## Screening of crystals of three elements by minimum direct gap

Target: minimum direct gap of 1.091 eV, within 0.100 eV, among 11 crystals of three elements. Method optPBE-vdW, program VASP, one candidate per run. Already available for all candidates is the mean atomic mass:

```
candidate                  mean atomic mass (u)
CSO (R3m)                                    20
KInO2 (R-3m)                                 46
SrSiO3 (cubic perovskite)                    33
AlB2N3 (P3m1)                                15
GaCuO2 (R-3m)                                41
MgGeO3 (R-3)                                 29
Al2BAs3 (Imm2)                               48
CdTiO3 (I4/mcm)                              42
MgCdSe2 (R3m)                                74
Pb3Te2Se (P-3m1)                            159
SnPb3O6 (R3)                                 84
```

In earlier results for crystals of three elements, the minimum direct gap is mostly smaller where the mean atomic mass is higher. This was taken as a guide for the search among crystals of three elements.

The first candidate is GaCuO2. Its minimum direct gap comes out as 1.512 eV. Above target, hence a candidate with a higher mean atomic mass: Al2BAs3 (mean atomic mass 48 u) gives 1.121 eV. With this result the search ends, since this crystal is the one being looked for.